Among 15 crystals that contain zirconium, we look for one whose formation energy is -1.418 eV/atom, to within 0.100 eV/atom. Each candidate is calculated separately with PBEsol, using VASP 6.6.1. Earlier calculations provide the mean nearest-neighbour distance of every candidate, which we collect here.

| candidate | structure | mean nearest-neighbour distance (Å) |
|---|---|---|
| ZrTiN2O | Cm | 2.031 |
| ZrGe2S2O4 | P1 | 1.873 |
| ZrTi2SnO8 | I-4 | 1.895 |
| Zr2HfSiO8 | P-4m2 | 1.982 |
| ZrTa7Si8 | Amm2 | 2.648 |
| K2ZrWSe6 | P4/mmm | 2.726 |
| ZrGeO4 | I-4m2 | 1.931 |
| Zr3SiO8 | P-4m2 | 1.988 |
| ZrTi2N2O | I4mm | 2.104 |
| Zr2TiGeO8 | I-4 | 1.869 |
| ZrTaSi2 | Pmmm | 2.652 |
| Zr3V | Fm-3m | 2.956 |
| ZrHfTiSnO8 | C222 | 2.009 |
| Sr2ZrMnO6 | P4/mmm | 2.092 |
| Zr2NbCN2 | Imm2 | 2.236 |

To choose among the candidates, we use a trend seen in earlier results for crystals that contain zirconium: those with a larger mean nearest-neighbour distance mostly show a higher formation energy.

We begin with ZrTaSi2, which gives -0.434 eV/atom. We are above the target, and a crystal with a smaller mean nearest-neighbour distance comes next: Zr2NbCN2, at 2.236 Å. Its result is -1.455 eV/atom. Since this falls within the tolerance, this crystal is the answer, found after two runs.